I want to find the biaxial strain in the (0001) plane at which ZrIN (R-3m) has an effective hole mass of 0.57 mₑ, to within 0.01 mₑ. The runs use PBE+D3(BJ) in VASP 6.6.1. For reference, the settings that can be run are -1.5, -1, -0.5 and 0 %. Values in between cannot be computed directly.

First run: at 0 %, the value is 0.64 mₑ. The starting point was the extreme setting, and the value it produced was too high. Because no setting lies further out, the remaining candidates are all on one side. Running −0.5 % gives 0.60 mₑ.

The straight line through the two latest points crosses the target at roughly −0.88 %. At −1 %, the nearest setting, the value is 0.57 mₑ. With this result inside the tolerance, the search is complete after three runs.

The runs described so far are listed below in the order in which they were done.

| strain (%) | hole mass (mₑ) |
|---|---|
| 0 | 0.64 |
| −0.5 | 0.60 |
| −1 | 0.57 |